The goal is a formation energy of -0.71 eV/atom, within 0.10 eV/atom. The candidates are 10 crystals that contain calcium. We compute them one by one using PBE in the unnamed code. We start from what earlier calculations give us. That is the volume per atom of every candidate, listed below.

| candidate | structure | volume per atom (Å³) |
|---|---|---|
| Ca3ZrAs2C | P-6m2 | 24.55 |
| SrCaAg4O4 | C2 | 18.90 |
| Ca2Be4AsP3 | Cm | 16.45 |
| CaZrAg2Te4 | Cmm2 | 28.98 |
| CaZr2PbO6 | P4/mmm | 14.40 |
| Ca3PbF8 | P4/mmm | 14.93 |
| Ca2ScTaO6 | P4/mmm | 13.14 |
| Ca2NbBiO6 | Amm2 | 21.77 |
| Ba3CaCl4F4 | I4mm | 22.83 |
| SrCa3LiGaAs4 | Cm | 25.30 |

Among crystals that contain calcium, earlier results link the two properties. A larger volume per atom mostly comes with a higher formation energy. That guides the next choice. We calculate Ca2NbBiO6 first and get -2.42 eV/atom. We fell short. So we pick SrCa3LiGaAs4, which has a larger volume per atom of 25.30 Å³. The result is -1.01 eV/atom. Too low. We move to CaZrAg2Te4, whose volume per atom is larger at 28.98 Å³. That gives -0.72 eV/atom. This meets -0.71 eV/atom within the tolerance. So the search has found its crystal.